# Search over the pressure for a target density of states near the Fermi level of La (P6_3/mmc)

We searched for the pressure that brought the density of states near the Fermi level of La (P6_3/mmc) to 1.60 states/eV per atom, within 0.01 states/eV per atom, using PW91 calculations performed with FLEUR MaX-R8.1. Structural relaxation had been carried out beforehand with PBE, and those structures were used without change. The grid of settings comprised 0, 0.5, 1 and 1.5 GPa only.

Starting at 0 GPa, we obtained 1.69 states/eV per atom.

Since the result from the extreme setting used first was too high, all remaining candidates lay on one side of it. The run with 1 GPa followed and yielded 1.63 states/eV per atom.

A linear estimate from the last two runs placed the target near 1.50 GPa, so the next run was made at 1.5 GPa, the closest available setting. It gave 1.60 states/eV per atom.

With this result inside the tolerance, the search ended.